The mean nearest-neighbour distance of Si7Sn (R3m) depends on the biaxial strain in the (0001) plane. We look for the setting that gives 2.4122 Å, within 0.0010 Å. Each run uses GFN1-xTB in tblite. Only a fixed set of settings is available: -2, -1, 0, +1 and +2 %.

We begin with 0 %. This gives 2.4280 Å. Physics points the way here: stretching a crystal usually moves its atoms apart. With the value too high, we pick -1 %. The result is 2.4211 Å. Fit a straight line to the last two points. It predicts the target at about -2.3 %. At -2 %, the nearest setting, we obtain 2.4120 Å. That is close enough to 2.4122 Å, and we stop here after three runs.

For reference, the table collects all runs in order.

| strain (%) | mean nearest-neighbour distance (Å) |
|---|---|
| 0 | 2.4280 |
| -1 | 2.4211 |
| -2 | 2.4120 |